The task is to find which of 13 crystals that contain manganese has a density of 7.82 g/cm³, within 0.10 g/cm³. We calculate the density one candidate at a time with PBEsol in VASP. We have the mean atomic mass for all candidates in advance, as listed here.

| candidate | structure | mean atomic mass (u) |
|---|---|---|
| MnFeNi2 | Pmm2 | 57.04 |
| MnNiTe2 | P-3m1 | 92.21 |
| MnGe2 | I4/mcm | 66.73 |
| MnFe3Co2 | P4/mmm | 56.72 |
| SmMn2Si2 | I4/mmm | 63.28 |
| Mn5FeGe2 | Amm2 | 59.47 |
| Mn2CdSiO6 | P-3m1 | 34.64 |
| Li2Nb3MnO8 | R3m | 33.97 |
| Mn6ZnSnC2 | P4/mmm | 53.77 |
| MnFe4 | I4/mmm | 55.66 |
| MnInH3 | R3m | 34.56 |
| Mn2FeO4 | spinel | 32.82 |
| Ca2Mn3O8 | C2/m | 28.69 |

Earlier results for crystals that contain manganese show that a higher mean atomic mass mostly goes with a higher density. This guides the choice of the next candidate. The first calculation, for Ca2Mn3O8, returns a density of 4.19 g/cm³. Below target. Next comes MnGe2, with a higher mean atomic mass (66.73 u), and the result is 7.86 g/cm³. This crystal satisfies the target of 7.82 g/cm³ within the tolerance, and the search closes after two runs.